Goal: find the thickness of a film with (111) faces that gives CdF2 (fluorite) a minimum direct gap of 3.141 eV, to within 0.004 eV. Each run is a PBEsol calculation in GPAW 26.7.0. Before the calculations, the structures were relaxed with PBE. The available settings are 9.5, 12.7, 15.9 and 19 Å. No other settings can be run.

At 12.7 Å, the first run gives 3.187 eV. That is too high. We need a second point to see the trend and choose 15.9 Å. The result is 3.160 eV.

Still short of the target. We go on to 19 Å, which gives 3.141 eV. That is close enough to 3.141 eV. The search stops after three runs.